# Locating a crystal of required maximum zone-centre phonon frequency without LO shift among crystals of space group P6/mmm that contain aluminium

A crystal is sought among 10 crystals of space group P6/mmm that contain aluminium whose maximum zone-centre phonon frequency without LO shift lies within 8.0 cm⁻¹ of 509.9 cm⁻¹. The candidates are calculated in turn with PET-MAD-S 1.6, run in UPET. For each candidate, the table lists the bulk modulus obtained in earlier calculations.

| candidate | bulk modulus (GPa) |
|---|---|
| Ta4Al3 | 174.78 |
| HfAl2 | 118.24 |
| Sc2Zr2Al3 | 74.08 |
| Nb4Al3 | 149.73 |
| Al3Mo4 | 184.78 |
| NaAlGa3 | 45.77 |
| Ti4Al3 | 107.75 |
| Sc2Hf2Al3 | 79.72 |
| Sc2Nb2Al3 | 104.00 |
| CaAl2 | 47.11 |

Among crystals of space group P6/mmm that contain aluminium, earlier results show a common trend: the higher the bulk modulus, the higher the maximum zone-centre phonon frequency without LO shift, in most cases. This trend directs the search.

We start with Sc2Nb2Al3, which gives 436.1 cm⁻¹. The result is below the target. The next candidate should have a higher bulk modulus, and HfAl2 (bulk modulus 118.24 GPa) gives 391.0 cm⁻¹. With HfAl2, the value went in the wrong direction. The bulk modulus evidently does not decide the result on its own, and the search goes on. Since the value falls short of the target, we turn to a crystal with a higher bulk modulus, Al3Mo4 (184.78 GPa). Its result is 590.8 cm⁻¹. A linear estimate places the target near a bulk modulus of 157.84 GPa. The next candidate is Nb4Al3 (149.73 GPa), the closest of those remaining, with a result of 513.0 cm⁻¹. Its result lies within the tolerance, so this is the crystal that was looked for.